Adjusting the pressure to reach a target mean nearest-neighbour distance in VCuBr2F (P2/m)

Here we search for the pressure that gives VCuBr2F (P2/m) a mean nearest-neighbour distance of 2.27 Å, to within 0.01 Å. The calculations are done with PBEsol, using GPAW. It helps to know from the start that runs are possible only at 0, 2.5, 5 and 10 GPa and at no setting in between.

We begin at 2.5 GPa. This first run gives 2.29 Å. At this point the result is too high. Here a basic fact helps us: pressure usually brings the atoms closer together. Following it, we choose 5 GPa for the next run and obtain 2.27 Å. Because this is within the tolerance, the search is finished after two runs.